To identify which of 10 crystals of three elements has a Young's modulus of 67 GPa within 3 GPa, we calculate the candidates one at a time with PBE+D3(BJ) in GPAW.

The table below lists the volume per atom of each candidate from earlier calculations.

```json
[
  {"candidate": "HfSnTe4 (P-3m1)", "volume per atom (Å³)": 30.03},
  {"candidate": "NiICl (R3m)", "volume per atom (Å³)": 23.92},
  {"candidate": "Ni2TeSe (P4mm)", "volume per atom (Å³)": 17.95},
  {"candidate": "TaReS4 (Pm)", "volume per atom (Å³)": 17.58},
  {"candidate": "Al2SbAs (P-4m2)", "volume per atom (Å³)": 25.80},
  {"candidate": "NbBr2Cl2 (Cm)", "volume per atom (Å³)": 26.59},
  {"candidate": "ZrTiS6 (Pm)", "volume per atom (Å³)": 18.99},
  {"candidate": "ZrAsBr (P3m1)", "volume per atom (Å³)": 25.28},
  {"candidate": "PtTeSe (P3m1)", "volume per atom (Å³)": 21.67},
  {"candidate": "HgIBr (P-4m2)", "volume per atom (Å³)": 36.81}
]
```

For crystals of three elements, earlier results link a larger volume per atom to a lower Young's modulus in most cases, which directs the search.

For NbBr2Cl2, the first candidate, we obtain a Young's modulus of 23 GPa. This is too low, so we turn to a crystal with a smaller volume per atom: ZrTiS6, with 18.99 Å³, gives 68 GPa. This crystal therefore matches the target of 67 GPa, and the search stops after two runs.